**Tuning the band gap of InS (P6_3/mmc) through the number of layers**

The question was what number of layers brings the band gap of InS (P6_3/mmc) to 1.24 eV, give or take 0.04 eV. I searched for the answer with LDA in FLEUR MaX-R8.1. The crystal structures I started from were relaxed with PBE+D3(BJ). Of all the settings, only 1, 2, 3 and 4 layers are open to me for runs.

I began with 4 layers, which gave 0.89 eV. The value from my first run was too low, and that run had used the last setting available in that direction. That left one side only, so I tried 3 layers and got 1.02 eV.

I was heading the right way but hadn't reached the target, so I tried 1 layer next. The result was 1.74 eV. The target lies between the results at 1 layer and 3 layers, so I tried 2 layers, which is between them. It gave 1.25 eV. That falls within the tolerance, so I did not need further runs. It took four runs in all.